Which of 11 crystals of 5 elements has a longitudinal speed of sound of 5.06 km/s, within 0.10 km/s? The longitudinal speed of sound is calculated with PET-MAD-S 1.6 in UPET 0.3.1, one candidate at a time. Earlier calculations provide the following mean nearest-neighbour distance for the candidates.

| candidate | structure | mean nearest-neighbour distance (Å) |
|---|---|---|
| AlGaInAsP2 | Pmm2 | 2.41 |
| CuAg3Hg2Sn2Te8 | C2 | 2.73 |
| ZnCdCu4Ge2Te8 | C2 | 2.59 |
| ZrHfTiRuN4 | Pm | 2.15 |
| Sc4AlGa2BN8 | P1 | 1.87 |
| Ta4WMoC2N4 | Cm | 2.07 |
| Al3Ga2InAs3P3 | Cm | 2.40 |
| HfWSiGeO8 | P-1 | 1.84 |
| ZnCdSnPbAs4 | I-4 | 2.54 |
| ZrHfTiRuN4 | P2/m | 2.18 |
| ZnCu2PbSe2S2 | Fmm2 | 2.37 |

Earlier results for crystals of 5 elements show that those with a larger mean nearest-neighbour distance mostly have a lower longitudinal speed of sound. This guides the choice.

For the first candidate, ZnCdSnPbAs4, the calculated longitudinal speed of sound is 3.80 km/s.

Since the value is too low, the search moves to a smaller mean nearest-neighbour distance. ZnCu2PbSe2S2, with 2.37 Å, gives 4.03 km/s.

This is too low, so a crystal with a smaller mean nearest-neighbour distance is next: ZrHfTiRuN4 (P2/m), with 2.18 Å. It gives 6.70 km/s.

No crystal was found. The mean nearest-neighbour distance sought lies between 2.18 Å and 2.37 Å, according to the results obtained and the rule that directed the search. There is no untried candidate within these bounds. Of the crystals computed in three runs, ZnCu2PbSe2S2 came closest, with 4.03 km/s.